Here it is shown how the pressure can be found at which the density of Zn2Al2O5 (P6_3/mmc) equals 4.77 g/cm³ to within 0.02 g/cm³. Each run is a calculation with PET-OMat-S in UPET. Runs are restricted to a fixed set of settings, namely 0, 4, 8 and 12 GPa.

At 12 GPa, the first run gives 4.93 g/cm³.

So far the result is too high. It is known that pressure raises the density. Accordingly, 8 GPa is tried next, and 4.83 g/cm³ is obtained.

The next setting is found with a straight line through the last two runs, which meets the target at about 5.6 GPa. At 4 GPa, the nearest setting available, a value of 4.73 g/cm³ is obtained.

No available setting gives a result within the tolerance. The target, 4.77 g/cm³, falls between the results of 4 GPa and 8 GPa, which are adjacent settings. Of these, 4 GPa comes closest, with 4.73 g/cm³. If a straight line is drawn between the two results, it meets the target at roughly 5.6 GPa.